Using the unnamed code with PBEsol, the basal-plane phonon-limited resistivity at 300 K is calculated for one candidate at a time, to find which of 9 crystals that contain nickel has a value of 7.8 μΩ cm, within 1.0 μΩ cm. The table below lists the Drude plasma energy of each candidate, taken from earlier calculations.

```
candidate  structure  Drude plasma energy (eV)
In2Ni2Au        P3m1                     5.640
Al3NiAg         P3m1                     5.491
BaNi2P2       I4/mmm                     5.099
NiCu2Pt       I4/mmm                     5.901
BaNiCu2          R3m                     4.626
LaNi2Si2      I4/mmm                     4.581
Ni4Mo           I4/m                     3.242
NiS        NiAs type                     4.681
Ga3Ni2         P-3m1                     5.507
```

Among crystals that contain nickel, the basal-plane phonon-limited resistivity at 300 K has mostly been found to decrease as the Drude plasma energy becomes higher in earlier results, so this helped decide which candidate to try next.

Starting with NiS, the basal-plane phonon-limited resistivity at 300 K comes out as 52.3 μΩ cm.

This is too high, so the next candidate has a higher Drude plasma energy: NiCu2Pt, with 5.901 eV. It gives 6.5 μΩ cm.

A straight line through the two latest results points to a Drude plasma energy near 5.866 eV. The remaining candidate closest to this is In2Ni2Au (5.640 eV). The calculation yields 7.8 μΩ cm.

This result is close enough to the target of 7.8 μΩ cm, so the search ends with this crystal after three runs.